The question for Cd2TeS (R3m) is which pressure puts its density at 5.266 g/cm³, allowing 0.009 g/cm³ either way. We find out with SevenNet-l3i5 calculations in SevenNet. Only the settings 0, 0.5, 1 and 1.5 GPa were available for the calculations.

Our first run is at 0.5 GPa, and it comes out at 5.210 g/cm³. The value so far is too low. Since pressure raises the density, the next setting should lie on the side that corrects this, so we try 1.5 GPa, which gives 5.327 g/cm³. From the last two runs, a linear estimate gives about 0.98 GPa. We take the nearest available setting, 1 GPa, and obtain 5.270 g/cm³. With this result inside the tolerance, we can stop the search.